Here is our question. Which of 12 crystals that contain copper has a formation energy of -0.9362 eV/atom, within 0.0600 eV/atom? We calculate the formation energy for one candidate at a time, using r2SCAN in the unnamed code.

Earlier calculations give the mean nearest-neighbour distance of each candidate. The table below lists these values.

| candidate | structure | mean nearest-neighbour distance (Å) |
|---|---|---|
| InCuO2 | R-3m | 1.917 |
| VCu | CsCl type | 2.541 |
| Al4CuAu | Cmme | 2.573 |
| GaCuTe2 | P4/mmm | 2.804 |
| Ti6NbCu4Mo | Pmmm | 2.667 |
| Ba2LuCu3O6 | P4/mmm | 2.065 |
| Cu2HgSnS4 | I-42m | 2.357 |
| CaCu5 | P6/mmm | 2.551 |
| TiCu3 | Cu3Au type | 2.645 |
| Sc2CuAgS4 | I-42m | 2.378 |
| Al7Cu | Cmmm | 2.746 |
| Be2InCuS4 | I-42m | 2.206 |

For crystals that contain copper, a larger mean nearest-neighbour distance mostly goes with a higher formation energy. Earlier results show this. It helps us pick the next candidate.

1. We start with InCuO2. The calculation gives -1.3282 eV/atom.
2. The result is below what we want. We turn to Ba2LuCu3O6, which has a larger mean nearest-neighbour distance of 2.065 Å. Its calculation gives -2.1048 eV/atom.
3. The result for Ba2LuCu3O6 moved away from the target. This goes against the rule of thumb. So the mean nearest-neighbour distance is not all that counts. We continue the search. With the last value too low, VCu is taken next, as its mean nearest-neighbour distance (2.541 Å) is larger. The calculation yields 0.2858 eV/atom.
4. By a straight line through the last two points, the target lies near 2.298 Å in mean nearest-neighbour distance. Cu2HgSnS4 (2.357 Å) is nearest and gives -0.4055 eV/atom.
5. A linear estimate from the last two results places the target near a mean nearest-neighbour distance of 2.216 Å. The closest remaining candidate is Be2InCuS4, at 2.206 Å, giving -0.8984 eV/atom.

Here we have found the crystal we were looking for. No more candidates need checking.